Task: find which of 14 crystals of space group Pmm2 has a formation energy of −0.712 eV/atom within 0.040 eV/atom, calculating the formation energy with PBEsol in CP2K 2026.2 for one candidate at a time.

Known mean nearest-neighbour distances of the candidates, from earlier calculations:

```
candidate	mean nearest-neighbour distance (Å)
NbWC2	2.200
PtIrW2	2.728
NiCu4PdSn2	2.624
KLaZr2O6	2.183
NiPtMo2	2.666
GaInSbP	2.534
CuPtMo2	2.666
CuPtW2	2.683
GaInSbAs	2.602
Al4NiRhRu2	2.527
Ta2ReMoP4	2.455
NiPdSiGe	2.457
Hf2PdPtSiGe	2.613
TiTaSi2	2.589
```

Earlier results for crystals of space group Pmm2 show that those with a larger mean nearest-neighbour distance mostly have a higher formation energy. This guides the choice.

Start with KLaZr2O6: −3.265 eV/atom. The result is too low. CuPtW2, with the larger mean nearest-neighbour distance of 2.683 Å, follows and gives 0.016 eV/atom. A straight line through the last two results puts the target at a mean nearest-neighbour distance of about 2.572 Å. Nearest among those left is TiTaSi2 (2.589 Å), which gives −0.444 eV/atom. The last two results, joined by a straight line, point to a mean nearest-neighbour distance near 2.534 Å. GaInSbP, at 2.534 Å, comes nearest and gives −0.139 eV/atom. The rule of thumb fails for GaInSbP: its result is further from the target. Mean nearest-neighbour distance does not settle it, so the search continues. To come down, the search turns to a smaller mean nearest-neighbour distance: Ta2ReMoP4 (mean nearest-neighbour distance 2.455 Å) yields −0.710 eV/atom. So this crystal is the one sought.